The target is an electron affinity of 3.018 eV, within 0.100 eV, among 16 films with (11-20) faces. Each candidate is calculated separately with r2SCAN in VASP. The structures were relaxed beforehand with PBE. Earlier calculations give the band gap of each candidate:

```
candidate           crystal structure                    film  band gap (eV)
LaYO3(11-20)                     P3m1                   9.5 Å            3.3
PbSb2O6(11-20)                  P-31m                  10.8 Å            2.7
Al5Ga3B2N10(11-20)                  –   8 Å, B at the surface            2.5
AlAs(11-20)                  wurtzite                   8.1 Å            2.1
Al3GaPN3(11-20)                  P3m1                   6.6 Å            1.5
GaInAsN(11-20)                   P3m1                   3.7 Å            1.6
AlBAs2(11-20)                     R3m                   9.3 Å            0.7
Ca2Zn2SeS3(11-20)                P3m1                   6.3 Å            2.9
CsMgCl3(11-20)                      –  7 Å, Cl at the surface            5.6
LiTaO3(11-20)                     R3c                  10.4 Å            3.9
SnPbSeS(11-20)                    R3m                   4.3 Å            1.6
ZnCd2SeS2(11-20)                 P3m1                   8.3 Å            2.1
MgTe(11-20)                  wurtzite                   6.9 Å            3.2
Cd2SeS(11-20)                    R-3m                   4.0 Å            1.4
MgZn4S5(11-20)                      –   8 Å, S at the surface            3.2
KCaCO3F(11-20)                  P-6m2                  10.3 Å            4.7
```

The choice is guided by earlier results for films with (11-20) faces: where the band gap is larger, values of electron affinity are mostly lower.

The search starts with Al3GaPN3(11-20): 3.624 eV.

This is more than the target, which points toward a larger band gap. AlAs(11-20), with 2.1 eV, gives 3.752 eV.

AlAs(11-20) does not follow the rule of thumb: its result is further from the target. Other factors besides the band gap play a part, and the search continues. Because the last result is too high, we move to Ca2Zn2SeS3(11-20), whose band gap of 2.9 eV is larger. The calculation yields 2.558 eV.

Too low. Moving to a smaller band gap, the next candidate is Al5Ga3B2N10(11-20) (2.5 eV), which yields 2.969 eV.

The search therefore ends here with the crystal sought.